Using PET-OMAD-S in UPET, we searched for the strain along [1-100] under uniaxial stress at which the volume per atom of SiC (P6_3mc) came to 10.47 Å³, within 0.01 Å³. Because runs were possible at -1.6, -0.8, 0, +0.8 and +1.6 % only, the search was restricted to this set of settings.

The first run, at 0 %, gave 10.35 Å³.

At this point the value was too low. From physics, stretching a crystal usually gives it more volume. Following this, +0.8 % was run next and gave 10.41 Å³.

The last two runs, joined by a straight line, pointed to about +1.60 %. Since the nearest available setting was +1.6 %, the run was made there. It gave 10.47 Å³.

As this was close enough to 10.47 Å³, the search was finished.